Matching a wanted formation energy within crystals that contain germanium

The target is a formation energy of −0.6798 eV/atom, within 0.0800 eV/atom, and the candidates are 9 crystals that contain germanium. Calculations with PBEsol in VASP 6.6.1 are run for one candidate after another.

Previous calculations have determined the volume per atom of each candidate. These values are collected in the table below.

| candidate | structure | volume per atom (Å³) |
|---|---|---|
| HfGeO3 | cubic perovskite | 13.32 |
| ZrNiPd2Ge4 | Pm | 16.18 |
| HfTiGe2 | P2_1/m | 16.77 |
| Pt4SiGe | P-6m2 | 14.94 |
| TiNi4GeO8 | F-43m | 9.97 |
| Zr2HfGeO8 | R-3m | 10.35 |
| ZrTa2Ge3 | P-3m1 | 18.28 |
| ZnGeO2 | Cmc2_1 | 11.60 |
| Ni4SiGe | P-6 | 11.14 |

Among crystals that contain germanium, a larger volume per atom has mostly gone with a higher formation energy in earlier results. This trend guides the choice of candidates.

The search begins with Zr2HfGeO8, which gives −2.9268 eV/atom. The last result falls short of the target, so ZrTa2Ge3 is calculated next, with a larger volume per atom of 18.28 Å³. It gives −0.2444 eV/atom. The last two results, joined by a straight line, meet the target at a volume per atom of about 16.99 Å³. Of the remaining crystals, HfTiGe2 (16.77 Å³) is closest. It gives −0.6903 eV/atom. This crystal is the one that was looked for, so the search ends here.